Reaching a chosen mean nearest-neighbour distance in SiO2 (P6_222) by adjusting pressure

We want to find the pressure at which SiO2 (P6_222) attains a mean nearest-neighbour distance of 1.6263 Å, to within 0.0008 Å. This is done with a series of calculations using PBE in GPAW 26.7.0. The calculations, however, can only be carried out at 0, 2, 4 and 6 GPa, and at no other settings.

The first run, at 0 GPa, gives 1.6322 Å. The result up to this point is too high. It is known that pressure usually brings the atoms closer together, so the setting has to be shifted accordingly, and with 4 GPa the calculation gives 1.6217 Å. From the last two points, a straight line hits the target at about 2.2 GPa. Running at 2 GPa, as close as the settings allow, yields 1.6267 Å. That is within the tolerance around the target of 1.6263 Å, which brings the search to an end.